# Among crystals that contain hafnium, one crystal with the wanted effective hole mass

Which of 12 crystals that contain hafnium has an effective hole mass of 0.357 mₑ, within 0.060 mₑ? The effective hole mass is calculated with PBEsol in GPAW 26.7.0, one candidate at a time. Previous calculations have established the band gap of all the candidates, which are summarised in the table below.

| candidate | structure | band gap (eV) |
|---|---|---|
| Hf2Se3S | C2 | 1.6 |
| HfSi3O8 | C2/m | 3.4 |
| HfSiGeN4 | I2_12_12_1 | 2.7 |
| Zr2HfPb3O9 | P3m1 | 3.0 |
| HfSnO4 | I4_1/a | 3.1 |
| HfTi2Pb3O9 | P4/mmm | 1.6 |
| ZrHfSi2O8 | Imm2 | 3.0 |
| Hf3TiO8 | Immm | 2.6 |
| ZrHfSn2S8 | C2/m | 0.3 |
| ZrHfPb2O6 | I4mm | 2.1 |
| HfTiS4 | I4_1/amd | 1.1 |
| HfSnPb2O6 | P4mm | 2.3 |

Previous results for crystals that contain hafnium reveal that the band gap and the effective hole mass tend to rise together, those with a larger band gap mostly having a larger effective hole mass. This helps to narrow the search. The search starts with HfSnO4, which gives 2.055 mₑ. The last result lies above the target, which points to a crystal with a smaller band gap. ZrHfSn2S8, at 0.3 eV, produces 0.338 mₑ. This crystal is therefore the one sought, and the search ends here.